One of 11 crystals of space group I4/mmm that contain oxygen with a band gap of 2.6 eV, within a tolerance of 0.1 eV, is sought. The candidates are calculated in turn with r2SCAN, using VASP 6.6.1. The table below lists the formation energy of the candidates, as obtained in earlier calculations.

```
candidate     formation energy (eV/atom)
Mg2CuCl2O2                        −1.643
PdPb3O4                           −0.885
Sr4As2O                           −1.866
In2Pb3O6                          −1.315
Ca2CuCl2O2                        −2.335
VPb2O4                            −1.821
Ca2HfO4                           −3.466
CsRbK2Nb4O12                      −2.716
Ca4Sb2O                           −1.854
Pb4Bi2O                           −0.270
Na2La2Ti3O10                      −3.342
```

Earlier results for crystals of space group I4/mmm that contain oxygen show that those with a higher formation energy mostly have a smaller band gap. This is used to guide the choice of candidates.

A value of 1.8 eV results for CsRbK2Nb4O12, the first candidate.

A crystal with a lower formation energy is needed because the last value is too low. The choice falls on Na2La2Ti3O10 (formation energy −3.342 eV/atom), which gives 2.6 eV.

With this, the crystal that was sought has been found.